# Finding the pressure at which ScAlGa2N4 (P-42m) reaches a target change in volume per atom

To determine at which pressure the change in volume per atom of ScAlGa2N4 (P-42m) comes to -2.24 % (within 0.30 %), we performed a series of PBEsol calculations with VASP. Runs can be carried out only at 4, 8, 12 and 16 GPa, with no intermediate settings.

The first run, at 16 GPa, gives -7.43 %. With the first run placed at one end of the range of settings and its result too low, all remaining candidates lie on a single side. Among them, 12 GPa comes next, and it gives -5.82 %. From a straight line through the last two points, the target should lie at roughly 3.1 GPa. The run at 4 GPa, the nearest setting available, yields -2.14 %. This value is within the tolerance, so the search ends after three runs.